Here we're looking for the pressure that gives Sr2TiSnO6 (I4/m) a mean nearest-neighbour distance of 2.072 Å, within 0.001 Å. The calculations are done with LDA in SIESTA 5.4.2. Keep in mind that the choices are 0, 2, 4, 6 and 8 GPa. We can't do a run at any other setting.

The first run, at 2 GPa, gives 2.065 Å.

We know that pressure usually brings the atoms closer together. With the current value too low, the sensible next step is 0 GPa, and that gives 2.072 Å.

We can stop here. At 0 GPa the value is 2.072 Å, which meets the target of 2.072 Å, after two runs.